The question was which of 11 crystals of 5 elements has an effective electron mass of 0.39 mₑ, within 0.02 mₑ. I calculated the effective electron mass one candidate at a time with r2SCAN in GPAW 26.7.0.

Earlier calculations already give the band gap of every candidate, listed below.

| candidate | band gap (eV) |
|---|---|
| Ba2SrSi6N2O12 (P3) | 5.295 |
| RbZn2BCl2O3 (R32) | 4.357 |
| MgCdSi2As2P2 (C2) | 1.649 |
| Ba4ZrHf2TiO12 (P4/mmm) | 2.814 |
| Mg5Cd6HgTe6S6 (P31m) | 0.896 |
| ScAlGaInAs4 (Pm) | 0.996 |
| CsRbAl2As2O7 (Imm2) | 4.112 |
| Rb2SnI4BrCl (I4mm) | 0.758 |
| ZnCd3TeSe2S (Cm) | 1.040 |
| Mg2CdHgSeS3 (Amm2) | 1.622 |
| ZnCu2SnSeS3 (C2) | 0.393 |

Among crystals of 5 elements, a larger band gap has mostly gone with a larger effective electron mass in earlier results. That steered which candidate I picked next.

Starting with Mg2CdHgSeS3, I got an effective electron mass of 0.20 mₑ.

The value was below the target. Going to a larger band gap meant Ba4ZrHf2TiO12, at 2.814 eV, which gave 0.73 mₑ.

The last two results, joined by a straight line, point to a band gap of about 2.049 eV. Among those left, MgCdSi2As2P2 is closest with 1.649 eV. Its result was 0.42 mₑ.

The search has come to an end without a match. Going by the results so far and the rule that guided the search, the crystal we want should have a band gap between 1.622 eV and 1.649 eV, but none of the untried candidates falls in that range. The closest I got was MgCdSi2As2P2, at 0.42 mₑ.